The question is at what pressure the volume per atom of AlN (wurtzite) equals 10.346 Å³, give or take 0.020 Å³. Each run is a PBEsol calculation in VASP. Keep in mind that runs are restricted to 0, 2.5, 5 and 10 GPa.

The first run, at 10 GPa, gives 9.996 Å³. We are too low at the moment. Since pressure lowers the volume per atom, 5 GPa is the sensible next step. It comes out at 10.216 Å³. A straight line through the last two runs reaches the target at about 2.0 GPa. The nearest available setting is 2.5 GPa, which gives 10.335 Å³. Good enough. The search is finished.